The task is to find which of 12 crystals of space group Pm has a minimum direct gap of 2.08 eV, within 0.07 eV. The minimum direct gap is calculated for one candidate at a time with HSE06@PBE in GPAW 26.7.0. All calculations used geometries relaxed beforehand with PBEsol. For all candidates the mean atomic mass is available in advance:

```
candidate	mean atomic mass (u)
Na2TeH2O	31.9
ZnAl2GeN4	31.0
ZnSnSe2	85.5
Al5GaSb6	77.9
Al5GaP6	32.5
NaTlH2O2	43.6
Cs2S3N2O3	43.8
ZrZnAl2N4	33.3
Al3Ga2InAs6	65.4
Al3GaAs2P2	45.3
AlGa6InN8	42.0
Al5GaAs6	54.5
```

The selection uses a trend from earlier results for crystals of space group Pm: where the mean atomic mass is higher, the minimum direct gap is mostly smaller.

First run: AlGa6InN8, with a minimum direct gap of 2.72 eV. Too high. Moving to a higher mean atomic mass, the next run is Al5GaAs6 (mean atomic mass 54.5 u), with a result of 2.08 eV. With this result the target of 2.08 eV is met. This is the crystal sought.